Adjusting the pressure to reach a set mean nearest-neighbour distance in Si6SnC7 (R3m)

The pressure at which the mean nearest-neighbour distance of Si6SnC7 (R3m) attains 1.894 Å, within 0.001 Å, was located by means of PBE calculations in VASP 6.6.1. Runs are available at 0, 2, 4 and 8 GPa and at no other settings.

We began at 8 GPa, which yielded 1.883 Å.

The value obtained so far was too low. Since pressure usually brings the atoms closer together, the next run used 4 GPa, which gave 1.894 Å. The result is within the tolerance, and no further runs were needed. In total the search took two runs.